# Determination of the biaxial strain in the (001) plane that yields a target in-plane stress in Zr3W3C5 (Cm)

This section determines the biaxial strain in the (001) plane at which the in-plane stress of Zr3W3C5 (Cm) equals 8.827 GPa to within 0.900 GPa, using rev-vdW-DF2 calculations in CP2K. Within the present scheme, calculations are possible exclusively at -2, -1, +1 and +2 %.

The initial run is made at −1 % and yields −4.593 GPa. The current value is too low. It is known that more stretching needs more tensile stress. The search therefore moves to +2 %, which yields 8.216 GPa. With this result inside the tolerance, the search ends.